Using PBEsol in Quantum ESPRESSO, we look for the biaxial strain in the (001) plane at which SrS (rock salt) has a density of 3.596 g/cm³, give or take 0.010 g/cm³. Only the settings 0, +1.2, +2.4 and +3.6 % can be used for runs.

At 0 %, the first calculation gives 3.739 g/cm³. So far the result is too high, and stretching a crystal usually lowers its density. The search therefore moves to +1.2 %, on the side that corrects this, and obtains 3.664 g/cm³.

A straight line through the last two runs reaches the target at about +2.3 %. The nearest setting available is +2.4 %, which gives 3.591 g/cm³. The result is within the tolerance, which ends the search.